**Tuning the density of GaN (rock salt) by biaxial strain in the (110) plane**

The aim was to find the biaxial strain in the (110) plane at which GaN (rock salt) has a density of 7.67 g/cm³, to within 0.02 g/cm³, using LDA calculations in VASP. Calculations are available only at -1.5, -0.75, 0, +0.75 and +1.5 %, so the answer is limited to these settings.

Starting at +0.75 %, we obtain 7.49 g/cm³.

The value so far is too low, and since stretching a crystal usually lowers its density, the next run moved to 0 %, which gave 7.58 g/cm³.

By a linear estimate from the last two results the target lies near −0.75 %, so the next run was at −0.75 %, the closest available, giving 7.67 g/cm³.

This lies within the tolerance around the target of 7.67 g/cm³, so the search ends after three runs.